Thickness of a film with (100) faces required for a target mean nearest-neighbour distance in AlB2N3 (Imm2)

At which thickness of a film with (100) faces does AlB2N3 (Imm2) have a mean nearest-neighbour distance of 1.587 Å, within 0.002 Å? This is determined with PBE calculations in GPAW 26.7.0. Runs are possible only at 4.1, 5.5, 6.8 and 8.2 Å.

At 6.8 Å, the result is 1.582 Å. This is too low, and one run does not show which direction raises it. A second run at 8.2 Å gives 1.586 Å. The target is met within the tolerance, which ends the search.